Goal: the share of O replaced by Br where BaO (NiAs type)'s lattice parameter a comes to 3.8059 Å, within 0.0020 Å. Calculations are done with r2SCAN+D3(BJ)-ATM in the unnamed code. We can run the calculation at 0, 2.78, 4.17 and 6.25 % only.

First run: 6.25 %. Result: 3.8221 Å.
The first value was too high, and it came from an end setting. Only one direction is open. The next run uses 4.17 % and gives 3.8071 Å.
The value lies within the tolerance, so we stop.